Among 12 crystals that contain zinc, one with a band gap of 0.91 eV (tolerance 0.09 eV) is wanted. Candidates are calculated singly with r2SCAN+D4 in VASP. Before these calculations, all structures had been relaxed with r2SCAN.

Known values of the mean atomic mass for the candidates:

| candidate | structure | mean atomic mass (u) |
|---|---|---|
| Zn3Se2S | P-3m1 | 64.4 |
| Zn2CdHg3Te3S3 | Cm | 110.3 |
| SrZn2N2 | P-3m1 | 49.3 |
| MgZnO2 | R3m | 30.4 |
| Zn2SeS | Pm | 60.4 |
| Zn6Sb3As | R-3m | 83.2 |
| Mg3Zn2CdTe6 | P3m1 | 90.1 |
| MgZnCu6 | P4/mmm | 58.9 |
| MgZnIn2Si2N6 | P1 | 38.3 |
| MgZnS2 | R3m | 38.5 |
| ZnCdCu2O4 | Pm | 46.1 |
| InGaZnO4 | R3m | 44.8 |

Previous results for crystals that contain zinc show mean atomic mass and band gap moving in opposite directions in most cases, with a higher mean atomic mass usually paired with a smaller band gap. This guides the selection.

For Zn3Se2S, the first candidate, the calculated band gap is 0.00 eV. Too low. The next candidate, InGaZnO4, has a lower mean atomic mass of 44.8 u and gives 1.72 eV. A linear estimate from the last two results points to a mean atomic mass near 54.0 u. The closest remaining candidate is SrZn2N2, at 49.3 u, with a result of 0.94 eV. It is the crystal that was looked for, found after three runs.